The question here is at which biaxial strain in the (001) plane the volume per atom of WMoSe2S2 (Pm) reaches 19.54 Å³, within 0.05 Å³. Calculations with r2SCAN+D3(BJ) in VASP 6.6.1 are used to answer it. Calculations are available only at the following settings: 0, +1, +2 and +3 %.

The search opens with a run at 0 %, which gives 19.24 Å³. With the result too low, we can rely on a simple physical fact: stretching a crystal usually gives it more volume. The setting that this suggests next is +2 %, and it gives 19.86 Å³. A linear estimate from the last two points puts the target near +1.0 %, so we run at +1 %, the closest setting, and obtain 19.55 Å³. Since this agrees with 19.54 Å³ within the tolerance, the search is complete after three runs.